Finding a crystal with a specified Fermi velocity among crystals of the NiAs type that contain bismuth

Which of 9 crystals of the NiAs type that contain bismuth has a Fermi velocity of 6.445 ×10⁵ m/s, within 0.200 ×10⁵ m/s? This was determined by calculating the Fermi velocity of one candidate at a time in VASP with PBEsol.

Already known for each candidate is the mean atomic mass, as listed here:

```
candidate  mean atomic mass (u)
AgBi                     158.43
CoBi                     133.96
GaBi                     139.35
RhBi                     155.94
MgBi                     116.64
BiAs                     141.95
TiBi                     128.42
CuBi                     136.26
NaBi                     115.98
```

Among crystals of the NiAs type that contain bismuth, mean atomic mass and Fermi velocity mostly rise together according to earlier results. This trend was used to pick the next candidate. A first calculation for NaBi yields 4.145 ×10⁵ m/s. This is too low, so a crystal with a higher mean atomic mass is taken next: TiBi, with a mean atomic mass of 128.42 u. It gives 2.210 ×10⁵ m/s. Against expectation from mean atomic mass, the result for TiBi is further off. Thus mean atomic mass is not all that counts, and the search proceeds. As the result is below the target, RhBi was chosen next for its higher mean atomic mass (155.94 u). This gives 6.320 ×10⁵ m/s. With the target of 6.445 ×10⁵ m/s matched within tolerance, the search ends at this crystal after three runs.